Using PBEsol in VASP, I searched for the pressure at which the density of Ga3AlN4 (Pm) equals 5.94 g/cm³, within a tolerance of 0.02 g/cm³. As it stands, we can compute results at 0, 5, 10, 15 and 20 GPa and at no other settings.

I began at 0 GPa, which gave 5.45 g/cm³. It is known that pressure raises the density. As the value was too low, the next run used 10 GPa, and the result was 5.71 g/cm³. Drawing a straight line through the last two results, one arrives at about 18.8 GPa. The closest setting available is 20 GPa, and it gave 5.94 g/cm³. As this is within the tolerance, no further runs were needed. The search took three runs in total.